Selection of a crystal from crystals that contain selenium by its bulk modulus

The question is which of 11 crystals that contain selenium has a bulk modulus of 18.96 GPa, within 2.00 GPa. The bulk modulus is calculated with PBEsol in VASP 6.6.1, one candidate at a time.

The volume per atom of each candidate is known from earlier calculations. The values are listed below.

```json
[
  {"candidate": "Pb4TeSe3 (Cmmm)", "volume per atom (Å³)": 29.6},
  {"candidate": "Zn2SeS (Cm)", "volume per atom (Å³)": 20.8},
  {"candidate": "Mg2InAgSe4 (I-42m)", "volume per atom (Å³)": 26.7},
  {"candidate": "CsRbMgSe2 (P-4m2)", "volume per atom (Å³)": 34.5},
  {"candidate": "Pb4SeS3 (Pmmm)", "volume per atom (Å³)": 26.4},
  {"candidate": "Mg3CdTe3Se (Pmm2)", "volume per atom (Å³)": 31.8},
  {"candidate": "MgZn3Te2Se2 (P3m1)", "volume per atom (Å³)": 26.2},
  {"candidate": "GeSn2Te2Se (P3m1)", "volume per atom (Å³)": 27.8},
  {"candidate": "Mg4Te2SeS (Pmm2)", "volume per atom (Å³)": 28.5},
  {"candidate": "K4SeS (R-3m)", "volume per atom (Å³)": 34.9},
  {"candidate": "AuIrSe2 (R-3m)", "volume per atom (Å³)": 21.9}
]
```

Earlier results cover crystals that contain selenium. Within this group, the bulk modulus is mostly lower when the volume per atom is larger. This trend guides the next choice.

The first calculation is for GeSn2Te2Se. The result is 43.85 GPa. Since the value is too high, Mg3CdTe3Se follows. Its volume per atom of 31.8 Å³ is larger. The calculation gives 39.91 GPa. The last result is too high. A crystal with a larger volume per atom is next. This is K4SeS, with a volume per atom of 34.9 Å³. It gives 18.73 GPa. This crystal is the one sought. The search ends after three runs.